**Screening crystals of two elements for a target linear thermal expansion coefficient at 300 K**

The search covers 13 crystals of two elements and looks for a linear thermal expansion coefficient at 300 K of 4.98 ×10⁻⁶/K within 0.50 ×10⁻⁶/K. Each candidate is calculated in turn with PBE in VASP 6.6.1. The table lists the bulk modulus for each candidate, taken from earlier calculations.

| candidate | bulk modulus (GPa) |
|---|---|
| BN (zinc blende) | 373.51 |
| CaB6 (Pm-3m) | 149.53 |
| NbH2 (fluorite) | 179.64 |
| Na2S (antifluorite) | 28.15 |
| GaIr (CsCl type) | 218.06 |
| BaS (rock salt) | 41.46 |
| ScAg (CsCl type) | 80.97 |
| ScAl3 (Cu3Au type) | 86.79 |
| Si3C5 (P-43m) | 238.12 |
| ZnSe (zinc blende) | 56.42 |
| CaS (rock salt) | 57.48 |
| InRh (CsCl type) | 151.47 |
| HfB2 (P6/mmm) | 253.32 |

In earlier results on crystals of two elements, bulk moduli and linear thermal expansion coefficients at 300 K mostly move in opposite directions, a higher bulk modulus going with a smaller linear thermal expansion coefficient at 300 K. The search relies on this.

The search starts with CaS, whose linear thermal expansion coefficient at 300 K comes out as 14.29 ×10⁻⁶/K.

The result lies above the target, so the search moves to a higher bulk modulus. GaIr, at 218.06 GPa, gives 11.09 ×10⁻⁶/K.

This is too high, so the next candidate has a higher bulk modulus: HfB2, with 253.32 GPa. It gives 5.01 ×10⁻⁶/K.

This is the crystal being looked for. The search ends after three runs.